The goal is a minimum direct gap of 1.59 eV for AlAs (zinc blende), within 0.01 eV. We vary the strain along [001] under uniaxial stress and calculate with PBE in VASP 6.6.1. Calculations are available only at 0, +1.5, +3 and +4.5 %.

The first run, at 0 %, gives 1.76 eV. The search began at an end of the available settings. That result exceeds the target. The next candidate is +1.5 %, on the only side left. It yields 1.69 eV. A straight line through the last two runs reaches the target at about +3.6 %. The nearest available setting is +3 %. It gives 1.60 eV. This value is close enough to 1.59 eV. The search is complete after three runs.